### Screening crystals of two elements for a target Debye temperature

We ask which of 14 crystals of two elements has a Debye temperature of 285.0 K, within 10.0 K, and calculate the Debye temperature one candidate at a time with PET-MAD-S 1.6 in UPET.

From earlier calculations, the volume per atom of each candidate is known:

```
candidate           volume per atom (Å³)
Ge3C (Cm)                          16.92
TaP (P-62m)                        17.98
TiO2 (I4_1/amd)                    11.34
PtGe4 (Ccce)                       17.83
ZnO (wurtzite)                     11.80
Nb4Al3 (P6/mmm)                    16.72
SiSn5 (P-3m1)                      32.73
CdPt3 (Cu3Au type)                 16.11
TaN (rock salt)                    10.61
AuPt (WC type)                     16.49
Bi7As (R3m)                        35.12
Nb2Ru (I4/mmm)                     16.64
InN (rock salt)                    12.59
Zr2Zn (I4/mmm)                     20.37
```

Earlier work on crystals of two elements shows the Debye temperature mostly falling as the volume per atom rises, so candidates with a larger volume per atom are expected to have a lower Debye temperature.

We begin with Nb4Al3, which gives 520.4 K.

Since the value lies above the target, we choose a larger volume per atom and calculate Bi7As (35.12 Å³), which gives 123.3 K.

Since the value lies below the target, we choose a smaller volume per atom and calculate SiSn5 (32.73 Å³), which gives 211.4 K.

The result falls short of the target. We therefore pick Zr2Zn, whose volume per atom is smaller at 20.37 Å³, and obtain 268.3 K.

The value falls short, so we move to TaP, with a smaller volume per atom of 17.98 Å³. It returns 292.1 K.

The search therefore ends with this crystal after five runs.